### Selecting a crystal from films that contain indium by its surface energy

Among 15 films that contain indium, I look for one whose surface energy is 0.172 J/m² within 0.040 J/m². Each candidate gets its own PET-OMat-S calculation in UPET. The mean nearest-neighbour distance of each candidate is known from earlier calculations and is listed below.

| candidate | crystal structure | film | mean nearest-neighbour distance (Å) |
|---|---|---|---|
| InN(11-20) | wurtzite | 5.4 Å | 2.11 |
| Al3In2Sb5(11-20) | R3m | 6.7 Å | 2.72 |
| Al3InN4(11-20) | P3m1 | 8.0 Å | 1.89 |
| GaIn2Sb3(100) | Imm2 | 4.5 Å | 2.72 |
| AlInSbAs(11-20) | R3m | 8.8 Å | 2.57 |
| InBPN(11-20) | R3m | 6.8 Å | 1.76 |
| GaInAs2(11-20) | R3m | 10.6 Å | 2.53 |
| InAg3(100) | I4/mmm | 6.3 Å | 2.92 |
| Al2InP3(11-20) | P3m1 | 7.9 Å | 2.38 |
| In2Au(111) | antifluorite | 11.3 Å | 2.87 |
| AlInS3(11-20) | R3c | 12.7 Å | 2.37 |
| In2PN(11-20) | P3m1 | 5.8 Å | 2.23 |
| GaInSbAs(11-20) | P3m1 | 6.6 Å | 2.60 |
| InTe(001) | rock salt | 15.7 Å | 3.09 |
| Al3In2As3P2(11-20) | R3m | 6.1 Å | 2.44 |

The choice follows what earlier results show for films that contain indium, namely that the surface energy tends to fall as the mean nearest-neighbour distance rises. I start with AlInS3(11-20), which gives 0.350 J/m². That is too high, so I take a crystal with a larger mean nearest-neighbour distance next: GaInAs2(11-20), whose mean nearest-neighbour distance is 2.53 Å. It gives 0.447 J/m². With GaInAs2(11-20) the result went the wrong way, which shows that the mean nearest-neighbour distance is not the only factor. I carry on. Since the result is too high, the search turns to GaIn2Sb3(100), whose mean nearest-neighbour distance is larger at 2.72 Å. Its result is 0.314 J/m². A straight line through the last two results puts the target at a mean nearest-neighbour distance of about 2.92 Å. Of the candidates left, InAg3(100) comes nearest, with 2.92 Å, and it gives 0.763 J/m². The result for InAg3(100) moved away from the target, against the rule of thumb, so the mean nearest-neighbour distance is not all that counts. I continue the search. Because the value is above the target, we look for a larger mean nearest-neighbour distance and take InTe(001) (3.09 Å). Its result is 0.148 J/m². That matches the target of 0.172 J/m² within the tolerance, and I stop after five runs.